## Finding the biaxial strain in the (110) plane that gives BPO4 (I-4) a chosen minimum direct gap

What biaxial strain in the (110) plane brings the minimum direct gap of BPO4 (I-4) to 7.37 eV? We accept anything within 0.01 eV and find it with PBEsol calculations in Quantum ESPRESSO 7.5. Keep in mind that runs are possible only at 0, +0.5, +1 and +1.5 %, and at no other setting.

We begin at 0 %, which gives 7.54 eV. Since the first run sat at one end of the range and its value was already too high, there is only one direction left to go. So we move to +0.5 %, which gives 7.49 eV. The linear estimate from the last two runs is about +1.70 %. We take +1.5 %, the nearest setting we have, which gives 7.37 eV. That is within the tolerance of the target, so the search ends here.